Here the pressure is varied until the calculated band gap of MgPbTeSe (P3m1) lies within 0.01 eV of 0.50 eV. All runs use LDA in CP2K 2026.2. Runs are possible only at the following settings: 0, 1.5, 3 and 4.5 GPa.

The search begins at 0 GPa, where the calculation gives 0.71 eV. With the starting setting at the edge of what is available and its result above the target, the search can only proceed in one direction. It moves to 1.5 GPa, where the calculation returns 0.60 eV. Following a straight line through the previous two runs, the target should lie near 2.9 GPa. The nearest setting that can be used is 3 GPa, and it yields 0.50 eV. Since the result falls inside the tolerance, the search is complete after three runs.